A search of crystals that contain scandium by band gap

The question is which of 11 crystals that contain scandium has a band gap of 1.0 eV, within 0.1 eV. I calculated the band gap for one candidate at a time, with PBEsol in VASP. Earlier calculations give the mean nearest-neighbour distance of each candidate. Here they are:

| candidate | structure | mean nearest-neighbour distance (Å) |
|---|---|---|
| LaScAlBiO6 | P4/n | 2.022 |
| ScInAg2S4 | P2/m | 2.384 |
| Sc3Al2BN6 | Amm2 | 1.851 |
| ScAl2Rh | P4/mmm | 2.751 |
| Sc2Si2O7 | Fd-3m | 1.845 |
| ScRuB | P-62m | 2.391 |
| YSc3In4N8 | P3m1 | 2.128 |
| MgScSe2I | I-4m2 | 2.650 |
| YScBi2O6 | R3 | 2.182 |
| Sc5Al2As7 | C2/m | 2.643 |
| YScGaN3 | Cmmm | 2.163 |

Earlier results for crystals that contain scandium show that those with a larger mean nearest-neighbour distance mostly have a smaller band gap. I used that to choose among the candidates.

The first candidate is Sc2Si2O7. Its band gap comes out as 3.8 eV. Too high, so I picked Sc5Al2As7, whose mean nearest-neighbour distance is larger at 2.643 Å. Its result is 0.0 eV. Joining the last two results with a straight line, the target falls at a mean nearest-neighbour distance of about 2.433 Å. Of the remaining crystals, ScRuB is closest, at 2.391 Å. It gives 0.0 eV. This falls short. YSc3In4N8 has a smaller mean nearest-neighbour distance, 2.128 Å, so I tried it next. It gives 1.0 eV. That matches the target of 1.0 eV. The search ends with this crystal, after four runs.